The search covers 9 crystals of space group Pm. Its aim is a minimum direct gap of 1.149 eV, within 0.050 eV. Each step is one calculation with PBE in Quantum ESPRESSO 7.5. Before these calculations, all structures were relaxed with PBEsol.

Already known for all candidates is the mean atomic mass. It appears in the table.

| candidate | mean atomic mass (u) |
|---|---|
| Ga4SeS3 | 56.8 |
| Al4SeS3 | 35.4 |
| La8Se3S3N4 | 83.4 |
| HfSi2SnO8 | 40.1 |
| Zn4SeS3 | 54.6 |
| In4SeS3 | 79.3 |
| Ga2In2As3P | 78.1 |
| YInN2 | 57.9 |
| Ba2TeSeO6 | 57.7 |

Earlier results for crystals of space group Pm show a trend. Those with a higher mean atomic mass mostly have a smaller minimum direct gap. This guides the choice of candidate. Candidate one is Ga4SeS3. The calculated value is 2.017 eV. This is above the target. The next candidate should have a higher mean atomic mass. The choice is Ga2In2As3P (78.1 u), which gives 0.155 eV. The value is too low. The search moves to a lower mean atomic mass. For YInN2, with 57.9 u, the result is 1.155 eV. This result meets the target of 1.149 eV. The search ends with this crystal.